Using MACE with MACE-MPA-0, we vary the biaxial strain in the (0001) plane for Li2TaNbO6 (R3) until its volume per atom comes to 11.203 Å³, within 0.020 Å³. We can run the calculation at -1.5, -0.75, 0, +0.75 and +1.5 %, but not at any other setting.

At 0 %, the first result is 10.976 Å³. The value so far is too low. Since stretching a crystal usually gives it more volume, the next run moves to +0.75 %. It gives 11.094 Å³. From the last two runs, a linear estimate gives +1.44 %. At +1.5 %, the closest available setting, the result is 11.212 Å³. That meets the target of 11.203 Å³ within the tolerance. The search ends after three runs.

Table of runs to date, in the order performed:

```
strain (%),volume per atom (Å³)
0,10.976
0.75,11.094
1.5,11.212
```